Target: a volume per atom of 15.648 Å³ for WMo (Pmm2), within 0.010 Å³. The setting varied is strain along [010] under uniaxial stress, and the volume per atom is calculated with PET-OMAD-S using UPET. Only the following settings can be checked: -2.4, -1.2, 0, +1.2 and +2.4 %.

The first run, at -1.2 %, gives 15.460 Å³.
The value so far is too low. Since stretching a crystal usually gives it more volume, the next run moves to +1.2 %, which gives 15.583 Å³.
Drawing a straight line through the last two results puts the target near +2.5 %. At +2.4 %, the nearest setting available, the result is 15.651 Å³.
Since this is within tolerance, the search ends after three runs.

The table below gives every run from this memo, in order of execution.

\begin{tabular}{lr}
\hline
strain (\%) & volume per atom (Å³) \\
\hline
-1.2 & 15.460 \\
1.2 & 15.583 \\
2.4 & 15.651 \\
\hline
\end{tabular}